Which of 15 crystals of four elements has a longitudinal speed of sound of 3.6 km/s, within 0.2 km/s? To answer this, we calculate the longitudinal speed of sound of one candidate after another with SevenNet-0 in SevenNet 0.13.0. We have at our disposal the mean atomic mass of each candidate, listed in the table below.

| candidate | structure | mean atomic mass (u) |
|---|---|---|
| ScFeAu2O4 | C2/m | 69.8 |
| MgZn6CdO8 | Cm | 41.1 |
| MnFeCo2Ni4 | Pmm2 | 57.9 |
| Sc2SiGeO7 | Cm | 27.5 |
| InSbOF5 | C2/m | 43.4 |
| NaTi4BiO8 | R3m | 39.4 |
| MnCoAs2P2 | P2/m | 54.3 |
| ZnHg2Te2S | Imm2 | 125.6 |
| Ba2NaRuO6 | Fm-3m | 49.5 |
| Zr3TiNb2N6 | C2/m | 49.3 |
| Ta2NbVN4 | Amm2 | 70.2 |
| FeCoNiPt | Pmmm | 92.1 |
| YScP2O8 | I-4m2 | 27.0 |
| GeSn3TeS7 | R3m | 65.1 |
| Hf2Nb2SiN5 | Immm | 64.1 |

Among crystals of four elements, a higher mean atomic mass has mostly gone together with a lower longitudinal speed of sound in earlier results. We use this tendency to choose among the candidates. For Ba2NaRuO6, the first candidate, the longitudinal speed of sound is found to be 4.7 km/s. Since the value is too high, the next candidate should have a higher mean atomic mass. We choose GeSn3TeS7 (65.1 u), which gives 3.6 km/s. The target is met by GeSn3TeS7, at 3.6 km/s. In all, two runs were needed.